# Searching among crystals that contain aluminium for a given extinction coefficient at 193 nm

Our search covers 10 crystals that contain aluminium. The target is an extinction coefficient at 193 nm of 2.132 with a tolerance of 0.060. Each step is one calculation with PBEsol in VASP.

Earlier calculations provide a useful starting point. The table lists the minimum direct gap of every candidate.

| candidate | minimum direct gap (eV) |
|---|---|
| Li2AlGaSe4 (I-4) | 2.50 |
| Sr2TaAlO6 (Fm-3m) | 3.59 |
| TaAlPb2O6 (P4/mmm) | 1.41 |
| LaAlO3 (R-3c) | 3.98 |
| LaAl2BiO6 (P-3m1) | 2.47 |
| LaLuAl2O6 (P-3m1) | 3.63 |
| AlCuS2 (P6_3/mmc) | 1.53 |
| TaNbAl2O8 (P2) | 3.58 |
| AlGaTeS2 (Pmm2) | 2.31 |
| Al2Te3 (I4_1md) | 1.84 |

We can make use of earlier results for crystals that contain aluminium. In those, the minimum direct gap and the extinction coefficient at 193 nm mostly move in opposite directions, so a larger minimum direct gap points to a lower extinction coefficient at 193 nm. First in line is Sr2TaAlO6. The calculated extinction coefficient at 193 nm is 0.606. The result falls short of the target. So we look for a smaller minimum direct gap and take TaAlPb2O6, with 1.41 eV. Its result is 2.107. This crystal meets the target of 2.132. The search took two runs.